## Finding the right pressure for the mean nearest-neighbour distance of AlAuO2 (R-3m)

The question was at which pressure the mean nearest-neighbour distance of AlAuO2 (R-3m) reaches 2.123 Å, to within 0.001 Å. I've tried to answer it with PBE calculations in Quantum ESPRESSO. The calculations can only be run at 0, 1.5, 3 and 6 GPa.

I started at 0 GPa, which gave 2.130 Å. So far the value had come out too high. As pressure usually brings the atoms closer together, the sensible next step was 3 GPa, and that run gave 2.117 Å.

Going by a straight line through the two most recent runs, the target should lie near 1.6 GPa. I used the nearest available setting, 1.5 GPa, which gave 2.123 Å. That falls within the tolerance, so no further runs were needed.